### Protocol: the biaxial strain in the (11-20) plane needed for a target volume per atom of Si3N4 (P31c)

Aim: the biaxial strain in the (11-20) plane that brings the volume per atom of Si3N4 (P31c) to 10.50 Å³, within 0.01 Å³. Method: MACE-MPA-0 in MACE 0.3.16. I can run the calculations only at the following settings: -1, -0.5, 0, +0.5 and +1 %.

Run 1 is at 0 %. It gives 10.64 Å³.
The result so far is too high. Since stretching a crystal usually gives it more volume, I move to −1 %, which gives 10.50 Å³.
That meets the target of 10.50 Å³ within the tolerance, and the search ends after two runs.